The question is which of 12 crystals that contain sulfur has a formation energy of −0.8259 eV/atom, to within 0.0600 eV/atom. Candidates are calculated one after the other with PBE in VASP.

The starting point is the volume per atom of each candidate, taken from earlier calculations. The table lists them.

| candidate | structure | volume per atom (Å³) |
|---|---|---|
| ZnS | P3m1 | 20.2 |
| SrCoSO | Cmcm | 17.3 |
| Ta2S5 | Cmmm | 24.7 |
| Hg6Te4SeS | C222 | 34.1 |
| Hg2TeS | P-4m2 | 31.8 |
| SnPb3TeS3 | P4/mmm | 28.7 |
| Hg2TeS | P3m1 | 31.9 |
| LuAgSO | I-4m2 | 17.5 |
| Dy3GaFeS7 | P6_3 | 20.1 |
| Ni3S2 | R32 | 13.5 |
| Au6TeSCl2 | C2 | 23.9 |
| Ag3SI | R3 | 24.1 |

Earlier results for crystals that contain sulfur show that a larger volume per atom mostly goes with a higher formation energy. This trend guides the choice of candidates.

The first candidate is Hg2TeS (P-4m2). Its formation energy comes out as −0.1145 eV/atom. The target lies below this value. The next crystal should have a smaller volume per atom, and Ta2S5, at 24.7 Å³, is chosen. Its result is −0.6183 eV/atom. Fitting a straight line through the last two results points to a volume per atom of about 21.8 Å³. ZnS is the closest candidate left, at 20.2 Å³, and gives −0.8041 eV/atom. This crystal meets the target of −0.8259 eV/atom within the tolerance. Three runs were needed in total.